At which biaxial strain in the (100) plane does the in-plane stress of AlWMo2 (P2/m) reach 3.49 GPa, within 0.60 GPa? Calculations with PET-OMat-S in UPET answer this. We can compute the crystal only at -1.6, -0.8, +0.8 and +1.6 %.

The search opens at −0.8 % with a result of −3.15 GPa. The current value is too low. It is known that more stretching needs more tensile stress, so the search shifts to +1.6 % and finds 5.95 GPa.

Fitting a straight line to the last two runs, we expect the target at about +0.95 %. The run at +0.8 %, the nearest setting, returns 3.07 GPa. That meets the target of 3.49 GPa within the tolerance, so no further runs are needed.